**Finding a suitable minimum direct gap among crystals of space group Immm**

The task is to find which of 13 crystals of space group Immm has a minimum direct gap of 0.68 eV, within 0.07 eV. We shall calculate the minimum direct gap with PBEsol in VASP 6.6.1, taking one candidate after another. Earlier calculations provide the following values of the formation energy for the candidates.

```
candidate   formation energy (eV/atom)
Ag5I2Cl3                        -0.362
Mg5Zn2S7                        -1.212
Sc4Al3N7                        -1.712
Sc2TeS2                         -1.699
Si2GeSnO8                       -2.204
Ti3SnO8                         -2.774
Mg3Zn2O5                        -2.250
Hf2SnO6                         -2.908
Cs2PtS2                         -0.968
Sc2Ga2InN5                      -0.810
Y2TaNbO8                        -3.182
BaS2                            -1.459
Cu5Br2Cl3                       -0.230
```

In earlier results for crystals of space group Immm, the formation energy and the minimum direct gap mostly move in opposite directions, with a higher formation energy going with a smaller minimum direct gap. This tells us which candidate to pick.

The search starts with Mg5Zn2S7, for which we obtain 1.24 eV. We are above the target, so we go to Cu5Br2Cl3, whose formation energy is higher at -0.230 eV/atom. This gives 0.40 eV. A linear estimate from the last two results suggests a formation energy of about -0.557 eV/atom. Among those left, Ag5I2Cl3 is nearest at -0.362 eV/atom. Its result is 0.63 eV. This is within the tolerance, so this crystal is the one we were looking for.